### Screening crystals of space group P-43m for a target band gap

Which of 8 crystals of space group P-43m reaches a band gap of 0.22 eV within 0.04 eV? We answer this by calculating each candidate in turn with PBEsol in CP2K 2026.2.

The table below lists the volume per atom of every candidate from earlier calculations.

```
candidate    volume per atom (Å³)
GaIn3P4                     24.30
Si4GeC3                     12.76
AlB3N4                       7.02
Hf4PdPt3Ge4                 19.06
Al4Sb3As                    28.26
GaIn3As4                    27.42
GaIn3Sb4                    33.94
GaIn3Bi4                    37.30
```

The choice follows a trend in earlier results for crystals of space group P-43m: a larger volume per atom usually comes with a smaller band gap.

We begin with Hf4PdPt3Ge4, which gives 0.98 eV. Since the value lies above the target, we choose a larger volume per atom and calculate GaIn3P4 (24.30 Å³), which gives 0.65 eV. A linear estimate from the last two results suggests a volume per atom of about 31.13 Å³. Among those left, GaIn3Sb4 is nearest, at 33.94 Å³. Its result is 0.00 eV. A linear estimate from the last two results suggests a volume per atom of about 30.68 Å³. Among those left, Al4Sb3As is closest with 28.26 Å³. Its result is 0.62 eV. After four runs, the search ends without a match. The results so far and the search rule place the volume per atom of the wanted crystal between 28.26 Å³ and 33.94 Å³, yet none of the untried candidates falls in that range. The closest result belongs to GaIn3Sb4, at 0.00 eV.